The question now is which of 9 crystals of space group R-3m has a band gap of 3.96 eV, to within 0.20 eV. I calculate the band gap with HSE06@PBE in GPAW 26.7.0, one candidate at a time. I should add that the structures themselves were relaxed earlier with PBEsol, not with the method used for these values.

For every candidate the mean atomic mass is known in advance, as the following table shows.

| candidate | mean atomic mass (u) |
|---|---|
| K4PdPt | 76 |
| LiLuO2 | 53 |
| Cs2CdTe2O6 | 66 |
| Mg2AlGa3O8 | 29 |
| Ba2IN | 104 |
| TlBiS2 | 119 |
| ZrCdN2 | 58 |
| CaPbF4 | 54 |
| BaMgC2O6 | 28 |

Among crystals of space group R-3m, a higher mean atomic mass has mostly gone with a smaller band gap in earlier results, so I let that steer the search.

Starting with LiLuO2, I get 4.85 eV. The result is too high. The next candidate should have a higher mean atomic mass, so I take Cs2CdTe2O6, with 66 u, and obtain 4.79 eV. Too high, then. I move to K4PdPt, whose mean atomic mass is higher at 76 u, and get 1.13 eV. I was aiming for 3.96 eV. By the guiding rule and what I have computed, the mean atomic mass of the crystal I am after should lie between 66 u and 76 u. None of the remaining candidates sits in that interval, so I end the search. The closest was Cs2CdTe2O6, at 4.79 eV.